## Finding the share of Ti replaced by Ta at which TiB2 (P6/mmm) reaches a target bulk modulus

Calculations with PBEsol in Quantum ESPRESSO are used to find the share of Ti replaced by Ta at which the bulk modulus of TiB2 (P6/mmm) equals 284.9 GPa within 3.0 GPa. The available settings are 0, 33.3, 66.7 and 100 %. No other setting can be run.

Starting at 100 %, the result is 319.5 GPa.

The first run used the setting at one end of the range, and its result was too high. Only settings on one side remain, so the next run used 66.7 %, which gave 303.5 GPa.

A linear estimate puts the target at roughly 28 %, so the next run is at 33.3 %, the closest setting. It gives 285.2 GPa.

This is within the tolerance. The search is complete after three runs.